### Finding the strain along [001] under uniaxial stress at which ThGa (Pnma) reaches the wanted uniaxial stress

We look for the strain along [001] under uniaxial stress at which ThGa (Pnma) has a uniaxial stress of 0.52 GPa, within 0.10 GPa. All runs use PET-MAD-S 1.6 in UPET 0.3.1. Calculations can be run at -1.5, -0.75, +0.75 and +1.5 % and at no other settings.

At +1.5 %, the first run gives 1.25 GPa. The value so far is too high. Since more stretching needs more tensile stress, the next run used −0.75 %, which gave −0.79 GPa. A straight line through the last two results meets the target at about +0.69 %, so we run at the nearest available setting, +0.75 %, and get 0.59 GPa. With 0.59 GPa at +0.75 %, the target is met after three runs.